Among 14 crystals that contain rubidium, the aim is to find one whose minimum direct gap is 3.123 eV, within 0.200 eV. Each candidate is calculated in turn with PBE using VASP.

Already available for all candidates is the mean atomic mass, listed here:

| candidate | structure | mean atomic mass (u) |
|---|---|---|
| RbLaZr2O6 | P4/mmm | 50 |
| Rb3AuO2 | R-3c | 81 |
| Rb2GeF6 | P-3m1 | 40 |
| Rb3PBr6 | Fm-3m | 77 |
| RbInTe2 | I4/mcm | 114 |
| RbCdCl3 | cubic perovskite | 61 |
| Rb5AgSe3 | P-62m | 86 |
| RbBiF6 | R-3 | 51 |
| Rb2Pd3Te4 | Fddd | 111 |
| RbAlF4 | P4/mbm | 31 |
| Rb3NaMg4F12 | Im-3m | 30 |
| Rb2BrCl | P4/mmm | 72 |
| Rb2Mg2BiSb | P4mm | 92 |
| RbCl | CsCl type | 60 |

The choice is guided by a trend seen in earlier results for crystals that contain rubidium: those with a higher mean atomic mass mostly show a smaller minimum direct gap. The first candidate is RbBiF6, with a minimum direct gap of 2.910 eV. That is too low, so a crystal with a lower mean atomic mass comes next: RbLaZr2O6, whose mean atomic mass is 50 u. It gives 3.195 eV. This crystal is the one that was looked for, so the search ends after two runs.